## Search over strain along [001] under uniaxial stress for a target uniaxial stress in SnS (Cmcm)

We looked for the strain along [001] under uniaxial stress at which SnS (Cmcm) has a uniaxial stress of -0.85 GPa, to within 0.10 GPa, using rev-vdW-DF2 in VASP 6.6.1. Only the settings -1.6, -0.8, +0.8 and +1.6 % were available for the runs.

At -1.6 %, the first calculation gave -1.06 GPa. Because more stretching needs more tensile stress and the last result was too low, the next setting followed directly: -0.8 %. Its run gave -0.52 GPa. The search ended without a match. The target of -0.85 GPa lay between the results for -1.6 % and -0.8 %, which are adjacent settings, yet both missed the tolerance. -1.6 % came closest at -1.06 GPa. Linear interpolation put the target at about -1.29 %.